Target: a density of 6.494 g/cm³ for GeSnO4 (Cmmm), to within 0.020 g/cm³, by varying the biaxial strain in the (001) plane. Calculations were done with CHGNet 0.3.0 in the chgnet package. Calculations can only be run at the following settings: -2, -1, 0, +1 and +2 %.

The first run, at 0 %, gives 6.328 g/cm³. Stretching a crystal usually lowers its density, as is well established. With the value too low, the search moves to -2 % and obtains 6.487 g/cm³. This is close enough to 6.494 g/cm³, and the search ends after two runs.